The target is a c-axis phonon-limited resistivity at 300 K of 21.36 μΩ cm, within 1.00 μΩ cm, among 10 crystals that contain aluminium. Each candidate's c-axis phonon-limited resistivity at 300 K is calculated in turn with r2SCAN in the unnamed code.

Below is the Drude plasma energy of each candidate, taken from earlier calculations.

```
candidate          Drude plasma energy (eV)
Al3Ni2Pt (P4/mmm)                       6.8
Hf2Al3Pd (R-3m)                         3.8
Al3Ni2Rh (P-3m1)                        6.3
Ti2AlW (P4/mmm)                         4.1
TiTaAlMo (P4mm)                         3.1
Ti2AlN (R3m)                            3.9
Al2NiRh (P4/mmm)                        5.4
TiAl3Ni2 (P4/mmm)                       4.5
AlCu3 (I4/mmm)                          8.6
AlCo2Ge2 (P-3m1)                        4.1
```

For crystals that contain aluminium, earlier results show a lower c-axis phonon-limited resistivity at 300 K mostly in those with a higher Drude plasma energy. The search follows this. TiAl3Ni2 comes first. The calculation gives 16.74 μΩ cm. Since the value is too low, the next choice is Hf2Al3Pd, whose Drude plasma energy is lower at 3.8 eV. The result is 21.27 μΩ cm. So this crystal is the one that was wanted, and no further candidates need to be checked.